At which share of Ta replaced by Nb does the density of TaC (rock salt) come to 12.890 g/cm³, within 0.300 g/cm³? To answer this, r2SCAN calculations are run in the unnamed code at several settings. Runs are available only at the following settings: 0, 25, 50, 75 and 100 %.

The starting point is 0 %, and the result there is 14.427 g/cm³.

With the first run at the edge of the available settings already too high, the search can only continue in one direction. It proceeds to 50 %, where the result is 11.065 g/cm³.

From the last two runs, a linear estimate puts the target at about 23 %. The run is made at 25 %, the nearest available setting, and gives 12.742 g/cm³.

This meets the target: at 25 %, the result is 12.742 g/cm³. In total, three runs were needed.